**Screening single layers by ionisation energy**

Goal: an ionisation energy of 5.125 eV, to within 0.100 eV. The candidates are 13 single layers. HSE06@PBE calculations in GPAW are run for one at a time. All structures come from an earlier relaxation with PBE. Each candidate has a known band gap. These values come from earlier calculations and are listed below.

| candidate | band gap (eV) |
|---|---|
| WMo2S6 | 2.26 |
| Bi2Se2O | 1.50 |
| Al3BN4 | 4.13 |
| AlN | 4.05 |
| ReMoS4 | 0.96 |
| Ga2S3 | 1.25 |
| ZnSnO2 | 3.36 |
| GeBiSbTe2Se2 | 1.25 |
| ZnCd2Cl6 | 5.31 |
| MgZnCd2Cl8 | 5.44 |
| Hg2MoO4 | 3.53 |
| SnPbCl4 | 3.35 |
| GeBiSbS4 | 1.54 |

The choice is guided by earlier results. In single layers, a larger band gap mostly comes with a higher ionisation energy.

Candidate one is ZnCd2Cl6. Its calculated ionisation energy is 8.912 eV. The value is above the target. Next is ReMoS4, with a smaller band gap of 0.96 eV. It gives 5.062 eV. The result matches 5.125 eV within the tolerance. The search among the crystals stops here.